This section looks for a band gap of 4.00 eV among 14 crystals that contain selenium, with a tolerance of 0.10 eV. Calculations use G0W0@HSE06 in VASP and are done one by one. Before these calculations, all structures had been relaxed with r2SCAN. The candidates and their known mean atomic mass are listed here.

```
candidate    structure  mean atomic mass (u)
Al2TeSe4          I4/m                    71
NaGaHg2Se3S         Cm                    95
Zn2CdSeS2         P3m1                    64
ZnBeTeSe          Pmm2                    70
LiAlSe2          I-42d                    48
MgAl2Se4         I-42m                    56
Zn3CdTe2Se2       P3m1                    90
MgGa2Se4         I-42m                    69
Pb3Te2Se         P-3m1                   159
GaAgHg2Se3S         Cm                   106
ZnAlAsSe           R3m                    62
AlCuSe2          I-42d                    62
AlAuSe2          I-42d                    95
LaSeO             Cmce                    78
```

Earlier data on crystals that contain selenium show a trend. A higher mean atomic mass mostly comes with a smaller band gap.

The first candidate is MgGa2Se4. Its band gap comes out at 2.75 eV. The result falls short of the target. We move to LiAlSe2, with a lower mean atomic mass of 48 u, and get 4.76 eV. A linear estimate from the last two results gives a mean atomic mass of about 56 u. The closest remaining candidate is MgAl2Se4 (56 u), which gives 3.84 eV. The search stopped after three runs. According to the results and the search rule, the wanted mean atomic mass lies between 48 u and 56 u. No untried candidate has a mean atomic mass in this range. The closest result was 3.84 eV, for MgAl2Se4.